## Mean nearest-neighbour distance of HfO2 (rutile) as a function of biaxial strain in the (001) plane

Which biaxial strain in the (001) plane gives HfO2 (rutile) a mean nearest-neighbour distance of 2.0693 Å, within 0.0010 Å? Runs with LDA in Quantum ESPRESSO settle it. The available settings are -0.8, 0, +0.8 and +1.6 %, and no others can be run.

The first run, at 0 %, gives 2.0649 Å. The current value is too low. It is known that stretching a crystal usually moves its atoms apart. This points to +1.6 %, and the run there gives 2.0738 Å.

A straight line through the last two runs reaches the target at about +0.79 %. The nearest available setting is +0.8 %, which gives 2.0718 Å. Between 0 % and +0.8 % the result crosses 2.0693 Å, yet neither setting lands within the tolerance. No setting in between is available. The nearest result is 2.0718 Å, from +0.8 %. Interpolating linearly gives about +0.51 %.

All runs described above are collected here in the order of execution.

```
strain (%)	mean nearest-neighbour distance (Å)
0	2.0649
1.6	2.0738
0.8	2.0718
```